# Determination of the biaxial strain in the plane normal to [001] that yields a target volume per atom in GaN (zinc blende)

This study seeks the biaxial strain in the plane normal to [001] that brings the volume per atom of GaN (zinc blende) to 11.43 Å³, within 0.02 Å³, by means of PBEsol calculations with the unnamed plane-wave code. The available runs are restricted to settings of -3, -2.5, -2, -1.5, 0, +0.5, +1.5, +2, +2.5 and +3 %.

The search starts at 0 % and returns 11.38 Å³. The value obtained so far is too low. Since stretching a crystal usually gives it more volume, the next run used +2 %, which gave 11.57 Å³. A straight line through the last two runs reaches the target at approximately +0.53 %. The nearest available setting, +0.5 %, gives 11.43 Å³. This value lies within the tolerance, and the search therefore ends after three runs.